A screen of films that contain nitrogen by band gap

The task is to find, among 14 films that contain nitrogen, one with a band gap of 3.253 eV, to within 0.100 eV. Each candidate is calculated separately with r2SCAN+rVV10 in the unnamed code.

For each candidate, the mean nearest-neighbour distance is already known from previous calculations:

| candidate | crystal structure | film | mean nearest-neighbour distance (Å) |
|---|---|---|---|
| YSc2In2N5(010) | Imm2 | 6.9 Å | 2.269 |
| Al3GaP2N2(11-20) | P3m1 | 5.2 Å | 2.024 |
| YScIn2N4(11-20) | – | 7 Å, Y at the surface | 2.105 |
| RuWN(100) | P4/nmm | 7.0 Å | 2.179 |
| ScAlN2(010) | Pna2_1 | 10.3 Å | 1.899 |
| Si2N2O(010) | Cmc2_1 | 11.0 Å | 1.645 |
| ZrTi5N6(100) | C2/m | 19.2 Å | 2.093 |
| NbN(10-10) | NiAs type | 7.8 Å | 2.153 |
| Al2PN(11-20) | P3m1 | 10.5 Å | 1.974 |
| ScN(110) | zinc blende | 5.1 Å | 2.035 |
| KCSN(010) | Pbcm | 13.1 Å | 1.707 |
| ZrZnN2(11-20) | P3m1 | 9.8 Å | 1.968 |
| AlN(110) | zinc blende | 18.6 Å | 1.865 |
| Al4As3N(10-10) | – | 14 Å, N at the surface | 2.249 |

For films that contain nitrogen, previous results suggest a simple guide: where the mean nearest-neighbour distance is larger, the band gap is mostly smaller. The candidates are picked with this in mind.

The first candidate is ZrZnN2(11-20), with a band gap of 2.515 eV.

Because this is too low, we try AlN(110), which has a smaller mean nearest-neighbour distance (1.865 Å), and obtain 3.268 eV.

This crystal meets the target of 3.253 eV, and the search stops after two runs.